This section searches 12 crystals of space group P2/m that contain tungsten for a longitudinal speed of sound of 4.532 km/s ± 0.080 km/s. Calculations use PET-OMat-S in UPET, one candidate at a time.

For each candidate, the volume per atom from earlier calculations is listed below.

| candidate | volume per atom (Å³) |
|---|---|
| TiVW2 | 15.51 |
| TaVW2 | 15.98 |
| Nb3W | 17.65 |
| AgW3 | 16.43 |
| VWCN | 9.60 |
| W2Si3Ge | 14.10 |
| ZrW2Mo | 17.18 |
| HfTiNbWN4 | 10.68 |
| ZrHf2WN4 | 11.39 |
| CoNiW2Si8 | 14.42 |
| HfNb2WN4 | 11.02 |
| Ta7W | 17.95 |

Among crystals of space group P2/m that contain tungsten, a larger volume per atom has mostly gone with a lower longitudinal speed of sound in earlier results, and the search uses this.

The search starts with HfTiNbWN4, which gives 6.390 km/s. The value is too high. TaVW2, whose volume per atom is larger at 15.98 Å³, is calculated next and gives 4.558 km/s. The crystal sought has been found, after two runs.